The minimum direct gap of crystals that contain selenium and the search for a target value

This section describes a search among 10 crystals that contain selenium for a minimum direct gap of 3.5 eV, allowing 0.1 eV. Candidates are calculated one at a time with PBE in PySCF 2.15.1. Before these calculations, the structures were relaxed with a different method, r2SCAN.

The table below gives the mean atomic mass of each candidate, which is known beforehand.

```
candidate	mean atomic mass (u)
Pb2SeS (R-3m)	131.36
Pb3SeS2 (I4/mmm)	127.45
BaCu2Se2 (I4/mmm)	84.47
Li2Se (antifluorite)	30.95
CaSe (rock salt)	59.52
Rb2Se (antifluorite)	83.30
BaSe (rock salt)	108.15
Zn7HgTe7Se (Pm)	101.90
ZnSe (zinc blende)	72.18
Pb4Te2SeS (Pmm2)	149.38
```

Among crystals that contain selenium, a higher mean atomic mass mostly goes with a smaller minimum direct gap, as earlier results show. This tells us which candidates to try first.

1. Starting with Zn7HgTe7Se, we obtain a minimum direct gap of 0.6 eV.
2. Too low. Following the rule of thumb, we move to a lower mean atomic mass and calculate Li2Se (30.95 u), which gives 3.4 eV.

The result agrees with the target within the tolerance, so the search ends with this crystal.